Search of crystals that contain scandium by bulk modulus

Task: among 12 crystals that contain scandium, find one with a bulk modulus of 173 GPa, within 5 GPa. Each candidate is calculated in turn with PET-OMat-S in UPET.

Earlier calculations give the formation energy of each candidate. The table lists them.

| candidate | structure | formation energy (eV/atom) |
|---|---|---|
| ScAlAu | P6_3mc | -0.75 |
| Sc2AlN3 | P-3m1 | -1.67 |
| Sc4C3 | R-3m | -0.38 |
| ScZrN2 | Pmmn | -1.93 |
| Y4Sc3GaN8 | P2/m | -1.56 |
| ScHfFe4 | F-43m | -0.30 |
| ScTaPd2Ge2 | R3m | -0.55 |
| Sc5In2N7 | I4/mmm | -1.30 |
| YScInN3 | C2/m | -1.13 |
| ScNbPb4 | I422 | 0.03 |
| YSc2In3N6 | C2 | -0.79 |
| Sc3Ga5N8 | P3m1 | -0.90 |

Among crystals that contain scandium, earlier results link formation energy and bulk modulus. A higher formation energy mostly means a lower bulk modulus. We pick candidates on that basis.

Start with Sc3Ga5N8. The result is 149 GPa. That is too low. So a crystal with a lower formation energy is next: Sc5In2N7, with -1.30 eV/atom. It gives 182 GPa. Draw a straight line through the last two results. It meets the target at a formation energy of about -1.19 eV/atom. So we try YScInN3, whose formation energy is -1.13 eV/atom. It gives 159 GPa. Answer: none. After three runs, the wanted formation energy should fall between -1.30 eV/atom and -1.13 eV/atom. None of the remaining candidates has a formation energy in that interval. The nearest result was Sc5In2N7's, at 182 GPa.